### Choosing among crystals that contain nitrogen by minimum optical phonon frequency

This example searches among 12 crystals that contain nitrogen. The goal is a minimum optical phonon frequency of 32.21 cm⁻¹, within 6.00 cm⁻¹. Each run calculates one candidate with PET-OMAD-S in UPET.

Start with what is known. Earlier calculations give the following bulk moduli for the candidates.

```
candidate   structure  bulk modulus (GPa)
AlGa3InN5         R3m               168.8
Si5PbN8         F-43m               274.8
AlIn3Sb3N        Pmm2                56.6
HfMoN2          P-3m1               284.0
Hf4Ti2C3N3         Pm               240.5
ScGaN2         P4/mmm               218.4
Ga5InAs4N2         Pm                82.4
Y3Al2InN6        P3m1               130.0
CuPN2           I-42d               218.0
YSc4N5           C2/m               190.5
ZrHfN2          P-6m2               235.9
Al3Ga2BN6        P3m1               203.7
```

Among crystals that contain nitrogen, a higher bulk modulus mostly goes with a higher minimum optical phonon frequency. This is known from earlier results, and it guides our choice.

For CuPN2, the first candidate, we get 111.52 cm⁻¹. The result lies above the target. So we turn to Y3Al2InN6, which has a lower bulk modulus of 130.0 GPa. Its value is 29.91 cm⁻¹. The search ends here, since this crystal is the one we looked for.